**La2Ti2O7 (Fd-3m): solving for the biaxial strain in the (001) plane that yields a given density**

The question here is at which biaxial strain in the (001) plane the density of La2Ti2O7 (Fd-3m) reaches 5.63 g/cm³, within 0.01 g/cm³. We answer it with r2SCAN calculations in the unnamed plane-wave code. The set of settings that can be run is fixed to -1, 0, +1 and +2 %.

Running at -1 % first, we obtain 5.75 g/cm³. The result so far is too high. Since stretching a crystal usually lowers its density, the next run moves to 0 %, which gives 5.69 g/cm³.

A linear estimate from the last two runs suggests +1.0 %. The nearest setting on offer is +1 %, and it gives 5.63 g/cm³. This meets the target within the tolerance. The search took three runs in total.